**Among crystals of space group P2/m, a crystal with the wanted density**

We are looking among 14 crystals of space group P2/m for one with a density of 11.0 g/cm³, to within 0.4 g/cm³. Each candidate is calculated separately with PBE in SIESTA.

We have the mean atomic mass for all candidates in hand. Here it is.

| candidate | mean atomic mass (u) |
|---|---|
| Co2NiPbO4 | 56 |
| CoCu2Ag | 73 |
| GaCd4AgO6 | 60 |
| Co2PtPbO4 | 73 |
| Cu2AgIr | 107 |
| AlAgPt2W12 | 171 |
| Co2PdPbO4 | 62 |
| HfTiNbVN4 | 53 |
| ZrHf3O8 | 63 |
| AlAgPt2Mo12 | 105 |
| NaLiIr2O4 | 60 |
| Mg3ZnCdO5 | 33 |
| Hf4Ta3NbRe4 | 175 |
| ZrTiN2 | 42 |

For crystals of space group P2/m, earlier results show a density that is mostly higher where the mean atomic mass is higher. We let this guide which candidate to try.

For GaCd4AgO6, the first candidate, the density is 7.7 g/cm³. To bring the value up we choose a higher mean atomic mass: AlAgPt2Mo12 has 105 u and gives 11.0 g/cm³. The result lies within the tolerance, so this crystal is the one we wanted.